Finding the biaxial strain in the (001) plane that gives LaH2 (fluorite) a chosen c-axis Drude plasma energy

I want to find the biaxial strain in the (001) plane at which LaH2 (fluorite) has a c-axis Drude plasma energy of 4.020 eV, within 0.005 eV. For this I use r2SCAN in the unnamed plane-wave code. Keep in mind that the only settings I am able to compute are -1, -0.5, +0.5 and +1 %.

I begin at +0.5 %, which gives 4.001 eV. The result lies below the target, and a second run is needed to find the direction. At -0.5 % it comes out at 3.950 eV.

From a straight line through the two latest points I estimate about +0.87 %. So I run at +1 %, the nearest setting available, and find 4.023 eV. That is within the tolerance, so I stop here.